For NaLaTi2O6 (P4/mmm), the strain along [001] under uniaxial stress is varied until the minimum direct gap lies within 0.02 eV of 2.10 eV. The minimum direct gap at each setting is calculated with PBEsol in GPAW 26.7.0. Runs are available only at -1.5, 0, +1.5 and +3 %.

At 0 %, the starting point, the result is 2.16 eV. The value exceeds the target. With a single point the direction is unknown, so the next run is at -1.5 %, giving 2.11 eV. The result matches the target of 2.10 eV within the tolerance, so the search stops after two runs.